The biaxial strain in the (0001) plane that gives Ga4Se3S (R3m) a chosen minimum direct gap

At which biaxial strain in the (0001) plane does the minimum direct gap of Ga4Se3S (R3m) reach 1.580 eV? A deviation of 0.040 eV is allowed. The runs use r2SCAN in VASP. These calculations used fixed structures. They had been relaxed earlier with PBE+D3(BJ). The settings at which a calculation may be performed are restricted to -1.6, -0.8, 0, +0.8 and +1.6 %.

Start at 0 %. The result is 1.378 eV. The value is too low. With one run, the direction is open. A second run at +1.6 % yields 1.011 eV. Draw a straight line through the last two results. It meets the target near -0.88 %. The closest setting is -0.8 %, which gives 1.572 eV. This result is within the tolerance. In total the search used three runs.